We ask at which pressure the band gap of SiGeO4 (Cmmm) reaches 6.120 eV, within 0.020 eV, and answer with PBE0@PBE calculations in GPAW. All structures here are relaxed beforehand with PBEsol. The answer has to come from a fixed set of settings, because runs are possible only at 0, 1.5, 3 and 6 GPa.

We start with 1.5 GPa and obtain 5.887 eV. The value lies below the target. A single run gives no direction, so we add a second run at 6 GPa, which gives 6.129 eV. With this value inside the tolerance, the search is complete after two runs. Between the runs, an interpolation places exactly 6.120 eV at about 5.83 GPa.